## Pressure required for a given volume per atom of Ba2LaSbO6 (C2/m)

Question: at which pressure does the volume per atom of Ba2LaSbO6 (C2/m) reach 15.643 Å³, within 0.060 Å³? Calculations with PBEsol in VASP are used to answer it. The settings at which a run can be performed are 0, 3, 6 and 12 GPa, and no intermediate values are available.

Starting point: 0 GPa, with a result of 16.010 Å³. 6 GPa is chosen next because the value so far is too high and pressure lowers the volume per atom. It gives 15.340 Å³.

A straight line through the last two runs reaches the target at about 3.3 GPa. The nearest available setting is 3 GPa, which gives 15.656 Å³. That lies within the tolerance, so no further run is needed. Total: three runs.